Question: at which biaxial strain in the (100) plane does the mean nearest-neighbour distance of HfTiMo2Si8 (Pm) reach 2.5030 Å, within 0.0010 Å? Calculations with r2SCAN in the unnamed plane-wave code answer it. We can run at -1.6, -0.8, 0, +0.8 and +1.6 % only.

First run at -1.6 %: 2.4812 Å. Because stretching a crystal usually moves its atoms apart, a value that is too low points to -0.8 % as the next setting. It gives 2.4852 Å.

The last step moved toward the target but fell short, so the next run is at 0 %, further on. It gives 2.4902 Å. From the last two runs, a straight line points to about +2.05 %. Running at the nearest setting, +1.6 %, gives 2.5023 Å. This is within tolerance of the target, so the search ends.